### Matching a wanted formation energy within crystals of space group I-4m2: a computational search

This search covers 11 crystals of space group I-4m2 and targets a formation energy of -0.929 eV/atom within 0.100 eV/atom. The formation energy is calculated for each candidate in turn, with PBEsol in GPAW. Earlier calculations give the volume per atom of each candidate, listed below.

\begin{tabular}{lr}
\hline
candidate & volume per atom (Å³) \\
\hline
CaNiCuP2 & 14.4 \\
KLiMnS2 & 20.9 \\
SnPbSeS & 26.0 \\
GeBiSbS4 & 23.1 \\
ZrSi2GeO8 & 10.2 \\
Mg3Te2Se & 30.8 \\
ZrHf2SiO8 & 12.0 \\
Al2InP3 & 22.0 \\
ZrNbSi2O8 & 10.7 \\
In2AuBiSe2 & 30.4 \\
TiTaNb2C4 & 10.7 \\
\hline
\end{tabular}

For crystals of space group I-4m2, earlier results suggest that the formation energy is mostly higher where the volume per atom is larger, and the search follows this trend.

ZrNbSi2O8 comes first, and its formation energy is -2.868 eV/atom.

The value is too low, and SnPbSeS, having a larger volume per atom of 26.0 Å³, is therefore examined. It gives -0.485 eV/atom.

A straight line through the last two results puts the target at a volume per atom of about 23.1 Å³. The closest remaining candidate is GeBiSbS4 (23.1 Å³), which gives -0.241 eV/atom.

Against expectation, GeBiSbS4 moved the result away from the target. The volume per atom is clearly only part of the picture, and we continue. To bring the value down, the search moves to a smaller volume per atom and takes KLiMnS2 (20.9 Å³), which gives -0.991 eV/atom.

With this result the crystal meets the target of -0.929 eV/atom, and we stop after four runs.